Among 11 crystals that contain tantalum, we look for one with a transverse speed of sound of 3.206 km/s, within 0.090 km/s. The transverse speed of sound is calculated with PBEsol in VASP 6.6.1 for one candidate after another. Earlier calculations give the following values of volume per atom for the candidates.

\begin{tabular}{lr}
\hline
candidate & volume per atom (Å³) \\
\hline
Ti3TaC4 (Pm-3m) & 10.207 \\
Zr3TaC4 (Pm-3m) & 12.211 \\
Ta4NbP5 (P-6m2) & 15.509 \\
Ta2Mo3 (R-3m) & 16.178 \\
Ta5NbN6 (P-62m) & 11.236 \\
TaVC (P3m1) & 12.186 \\
LuTaO4 (I-4m2) & 13.968 \\
Ta3Sb (Pm-3n) & 18.007 \\
TaNbP2O10 (P4mm) & 12.058 \\
TaWN (P4/nmm) & 12.287 \\
Ta4AsP3 (C2) & 15.861 \\
\hline
\end{tabular}

To choose the next candidate, we use a trend seen in earlier results for crystals that contain tantalum: where the volume per atom is larger, the transverse speed of sound is mostly lower.

1. We begin with Ti3TaC4, for which the calculation gives 5.190 km/s.
2. Too high, then, and so the next candidate should have a larger volume per atom. We take Ta4NbP5 (15.509 Å³) and find 3.530 km/s.
3. By a straight-line estimate, we want a volume per atom of about 16.544 Å³. The remaining candidate closest to this is Ta2Mo3, at 16.178 Å³, and it gives 2.795 km/s.
4. A straight line through the last two results puts the target at a volume per atom of about 15.804 Å³. Among the crystals left, Ta4AsP3 comes nearest, with 15.861 Å³, and it gives 3.248 km/s.

That is close enough to the target of 3.206 km/s, so this crystal is our answer.